Using HSE06 in the unnamed plane-wave code, I searched for the biaxial strain in the (0001) plane that brings the minimum direct gap of LaCuO2 (R-3m) to 3.973 eV, within 0.010 eV. Runs can be done at -2.4, -1.2, 0, +1.2 and +2.4 % and at no other setting.

I started at +2.4 %, which gave 3.847 eV.

Starting from the extreme setting gave a result below the target, so there was only one direction left to go. I moved to 0 %, and the result was 3.969 eV.

Since this lies within the tolerance, no further runs were needed. The search took two runs in total.